Among 11 calcium vacancies in crystals that contain oxygen, we look for one whose defect formation energy is 10.787 eV, to within 0.300 eV. Each candidate is calculated separately with PBEsol, using the unnamed code. The following table gives the outward shift of the neighbours for each candidate, as obtained in earlier calculations.

| candidate | crystal structure | defect | mean outward shift of neighbours (Å) |
|---|---|---|---|
| CaTiO3 | cubic perovskite | Ca vacancy, cell of 39 atoms | 0.121 |
| CaFeSeO | Pnma | Ca vacancy, cell of 31 atoms | 0.341 |
| CaGa2O4 | spinel | Ca vacancy, cell of 27 atoms | 0.046 |
| Ca2CuBr2O2 | – | Ca vacancy, sheet, cell of 27 atoms | 0.191 |
| Ca3SiO5 | R3m | Ca vacancy (site 1 of 3), cell of 26 atoms | 0.261 |
| Ca2VO3 | C2/m | Ca vacancy, cell of 47 atoms | 0.133 |
| CaFeSO | P6_3mc | Ca vacancy, cell of 31 atoms | 0.227 |
| Ca3GeO | Imma | Ca vacancy (11-fold site), cell of 29 atoms | 0.092 |
| CaCuO2 | P4/mmm | Ca vacancy, cell of 31 atoms | 0.137 |
| CaSeO4 | I4_1/a | Ca vacancy, cell of 23 atoms | 0.041 |
| Ba2CaWO6 | I4/m | Ca vacancy, cell of 39 atoms | 0.045 |

The choice is guided by what earlier results show for calcium vacancies in crystals that contain oxygen. Within this group, a larger outward shift of the neighbours mostly comes with a lower defect formation energy.

We start the search with the Ca vacancy in CaFeSO and obtain 5.113 eV. We are below the target, and a crystal with a smaller outward shift of the neighbours comes next: the Ca vacancy in CaSeO4, at 0.041 Å. Its result is 11.139 eV. A linear estimate gives an outward shift of the neighbours of about 0.052 Å. Among the remaining candidates, the Ca vacancy in CaGa2O4 comes closest at 0.046 Å. It gives 8.892 eV. Since the value is too low, the next candidate should have a smaller outward shift of the neighbours. We take the Ca vacancy in Ba2CaWO6, with 0.045 Å, which gives 9.419 eV. At this point the search has found no crystal that fits. The wanted outward shift of the neighbours should lie between 0.041 Å and 0.045 Å, as the results and the guiding rule indicate, and no candidate left to try lies in that range. Across four runs, the closest value was 11.139 eV, for the Ca vacancy in CaSeO4.